The question is which of 11 films with (010) faces has an electron affinity of 4.808 eV, within 0.080 eV. The electron affinity was calculated for one candidate at a time, with r2SCAN+rVV10 in VASP 6.6.1. Structural relaxation was carried out separately, with PBEsol, prior to these calculations. Listed here is the band gap of each candidate, as obtained in earlier calculations.

| candidate | crystal structure | film | band gap (eV) |
|---|---|---|---|
| Al3InBi3As(010) | Cm | 4.4 Å | 1.457 |
| Li2AlGaO4(010) | C2/m | 7.1 Å | 3.175 |
| AlGaInP3(010) | Imm2 | 7.9 Å | 1.448 |
| BaSn2PbS4(010) | – | 12 Å, Pb at the surface | 2.064 |
| ZrHfO4(010) | P2_1/m | 7.1 Å | 4.007 |
| MgCd2Te3(010) | Imm2 | 13.7 Å | 2.088 |
| CaMgSi(010) | – | 9 Å, Mg at the surface | 0.457 |
| Cu2SnS3(010) | Cc | 11.4 Å | 0.275 |
| SiGeO4(010) | Cmmm | 15.3 Å | 2.686 |
| Ge4SnTe5(010) | Cm | 6.3 Å | 0.454 |
| Ge3TeSeS(010) | Cm | 4.0 Å | 1.158 |

Earlier results for films with (010) faces show that those with a larger band gap mostly have a smaller electron affinity, and this is used to guide the choice of candidates.

The calculation for ZrHfO4(010), the first candidate, gives 2.107 eV. Too low, so CaMgSi(010) was next, as its band gap of 0.457 eV is smaller. The result was 2.977 eV. Since the result is below the target, I chose a crystal with a smaller band gap, namely Cu2SnS3(010) (0.275 eV), which gave 4.810 eV. That matches the target of 4.808 eV, so this crystal is the one looked for.